The question here is at which biaxial strain in the (001) plane the band gap of Ba3HfTi2O9 (Pmm2) reaches 2.608 eV, within 0.006 eV. Calculations with r2SCAN in GPAW answer it. Keep in mind that we can only run the calculations at -0.8, 0, +0.8 and +1.6 %, so the answer has to be one of those settings.

At +0.8 %, the starting point, the result is 2.528 eV. That lies below the target, and from one run there is no way to know the right direction. So I checked +1.6 %, and it gives 2.490 eV. The last two points, joined by a straight line, hit the target at about -0.88 %. The nearest setting to that is -0.8 %, which comes out at 2.604 eV. That is within the tolerance, so the search stops here.